## Tuning the strain normal to the plane of IrWO6 (P4/mmm) by biaxial strain in the (100) plane

At which biaxial strain in the (100) plane does the strain normal to the plane of IrWO6 (P4/mmm) reach −0.575 %, within 0.080 %? Calculations with PET-MAD-S 1.6 in UPET 0.3.1 answer the question. Calculations are available only at -1, -0.5, +0.5 and +1 %.

Starting at +1 %, the result is −0.782 %.

The value found up to this point is too low. A crystal that is stretched in a plane usually gets thinner across it, so the search moves to −0.5 %, where the result is 0.410 %.

The target lies between the results at −0.5 % and +1 %, so the next run is at +0.5 %, between the two. It gives −0.389 %.

The search ends without a match. Between +0.5 % and +1 %, two adjacent settings, the result crosses the target of −0.575 %, although neither comes within the tolerance. Of the two, +0.5 % comes closest with −0.389 %. Interpolating linearly gives a setting of about +0.74 %.